## A search among crystals that contain silicon for a prescribed band gap

The target is a band gap of 6.5 eV ± 0.3 eV. Among 14 crystals that contain silicon, candidates are calculated one by one using PBE0@PBE (GPAW). Input structures were relaxed with r2SCAN in a separate step. For guidance, the already known mean atomic mass of the candidates is tabulated below.

```
candidate             mean atomic mass (u)
HfSiO4 (I4_1/amd)                     45.1
Si3Ge3N8 (P31c)                       29.6
ZrSi2GeO8 (P3m1)                      29.0
Si2GeSn3N8 (Pm)                       42.6
CaMgSi2O6 (C2/c)                      21.7
HfSiGePbO8 (P-1)                      51.2
Si2GeSnO8 (P-1)                       31.3
SiGe2SnO8 (Pm)                        35.0
Zn2SiSnO6 (R3)                        37.4
Sr2Si (antifluorite)                  67.8
Si3GeO8 (P1)                          23.7
Zn4SiGe3N8 (P1)                       38.7
Si2GeSnS8 (P3)                        42.0
Si7Sn (P-4m2)                         39.4
```

Previous results for crystals that contain silicon establish a tendency for the band gap to be smaller where the mean atomic mass is higher. The search makes use of this.

The first candidate, CaMgSi2O6, gives a band gap of 7.8 eV.

This is above the target, so the next candidate has a higher mean atomic mass: ZrSi2GeO8, with a mean atomic mass of 29.0 u. It gives 6.7 eV.

This is the crystal that was sought, and the search ends.